There are 14 crystals of two elements to choose from. The target is a density of 2.5 g/cm³, with a tolerance of 0.3 g/cm³. The candidates are calculated one after another with RPBE in GPAW.

The mean atomic mass is already known for every candidate. It is listed in the table below.

```
candidate    structure  mean atomic mass (u)
ZnS           wurtzite                  48.7
LiSi2        CdI2 type                  21.0
Si3Sn5           P-43m                  84.7
Ta3Fe            Fm-3m                 149.7
In2O3             R-3c                  55.5
VPd3        Cu3Au type                  92.6
CaSi2        CdI2 type                  32.1
YSi               Cmcm                  58.5
ZnSe       zinc blende                  72.2
TiO2             Fd-3m                  26.6
SiC3             P-4m2                  16.0
GeO2            P3_221                  34.9
HgTe          wurtzite                 164.1
TiGe       zinc blende                  60.2
```

We use a trend to guide the search. For crystals of two elements, earlier results link a higher mean atomic mass to a higher density in most cases.

First, TiGe is calculated. The result is 3.9 g/cm³. Since the value is too high, the search moves to a lower mean atomic mass. The next candidate is ZnS, with 48.7 u. It gives 3.9 g/cm³. This is too high. The next choice is CaSi2, which has a lower mean atomic mass of 32.1 u. Its result is 2.4 g/cm³. This crystal meets the target. No further candidates need to be checked.